Goal: a density of 6.501 g/cm³ (within 0.200 g/cm³) for PtSi2 (Pnnm), to be reached by adjusting the share of Pt replaced by Pd. All runs used HSE06 in the unnamed plane-wave code. The runs were limited to 0, 25, 50, 75 and 100 %. No other settings were possible.

The first run, at 0 %, gave 8.826 g/cm³. The first run had used a setting at one end of the range, and its result was too high. Only settings on one side were left, so 25 % came next. It gave 8.061 g/cm³.

From a straight line through the last two points, the target lay at about 76 %. At 75 %, the nearest available setting, the result was 6.526 g/cm³. The result lay within the tolerance, so the search stopped there.